Among 12 crystals that contain bismuth, I'm looking for one whose longitudinal speed of sound comes to 4.7 km/s, within 0.1 km/s. Method: MACE-MPA-0 in MACE, one candidate per run. For each candidate, the mean nearest-neighbour distance from earlier calculations is as follows.

```json
[
  {"candidate": "LiTi2BiO6 (P4/mmm)", "mean nearest-neighbour distance (Å)": 2.090},
  {"candidate": "GaInBiAs (Cm)", "mean nearest-neighbour distance (Å)": 2.638},
  {"candidate": "ScNiBi (half-Heusler)", "mean nearest-neighbour distance (Å)": 2.712},
  {"candidate": "K2AgBi (Cmcm)", "mean nearest-neighbour distance (Å)": 3.239},
  {"candidate": "YBiO4 (I4_1/amd)", "mean nearest-neighbour distance (Å)": 2.088},
  {"candidate": "NaLuBiI (P4/mmm)", "mean nearest-neighbour distance (Å)": 3.112},
  {"candidate": "PbBiSbO6 (P312)", "mean nearest-neighbour distance (Å)": 2.104},
  {"candidate": "GaBiTe3 (C2/m)", "mean nearest-neighbour distance (Å)": 2.867},
  {"candidate": "Bi2O5 (Cmmm)", "mean nearest-neighbour distance (Å)": 2.145},
  {"candidate": "Gd4BiSbO4 (Pmmn)", "mean nearest-neighbour distance (Å)": 2.518},
  {"candidate": "Ga2InBiO6 (P-3m1)", "mean nearest-neighbour distance (Å)": 2.034},
  {"candidate": "Li2TaBiN4 (C2/m)", "mean nearest-neighbour distance (Å)": 2.157}
]
```

Guide for the choice: in earlier results for crystals that contain bismuth, those with a larger mean nearest-neighbour distance mostly have a lower longitudinal speed of sound.

1. The first run is for K2AgBi: 2.6 km/s.
2. That's too low, so next is a crystal with a smaller mean nearest-neighbour distance: GaInBiAs, at 2.638 Å. It gives 3.2 km/s.
3. The result is below the target, so the next candidate should have a smaller mean nearest-neighbour distance. PbBiSbO6 has 2.104 Å and comes out at 4.2 km/s.
4. Too low. Going to a smaller mean nearest-neighbour distance, I picked YBiO4 (2.088 Å), which gives 4.7 km/s.

So this crystal is the one, and no further candidates need checking.